A value of the share of In replaced by Al is sought for which InSb (zinc blende) has a band gap of 0.91 eV, within 0.05 eV. The band gap is calculated with r2SCAN using GPAW 26.7.0. The available settings are restricted to 25, 50, 75 and 100 %.

At 25 %, a value of 0.52 eV is obtained. At the outermost setting used in the first run, the value came out too low, which leaves only the settings on one side. Of these, 75 % is taken next and gives 1.21 eV. A straight line through the last two runs reaches the target at about 53 %. The nearest available setting, 50 %, gives 0.94 eV. The target of 0.91 eV is thus reached within the tolerance, and the search ends here.

The following table lists every run mentioned in the preceding text, in the sequence in which the runs were made.

```
share replaced (%)  band gap (eV)
25                           0.52
75                           1.21
50                           0.94
```